Locating the pressure that yields a desired minimum direct gap for ZnS (zinc blende)

Using VASP with PBEsol, we search for the pressure that brings the minimum direct gap of ZnS (zinc blende) to 2.17 eV within 0.01 eV. Calculations are available only at 0, 1.5, 3 and 4.5 GPa.

The first run, at 0 GPa, gives 2.09 eV.

The opening run at the edge of the range produced a value that is too low. With one side excluded, the search continues at 3 GPa, which yields 2.24 eV.

A linear estimate from the last two points places the target near 1.6 GPa. We run the closest setting, 1.5 GPa, and obtain 2.17 eV.

This value falls inside the tolerance, which concludes the search.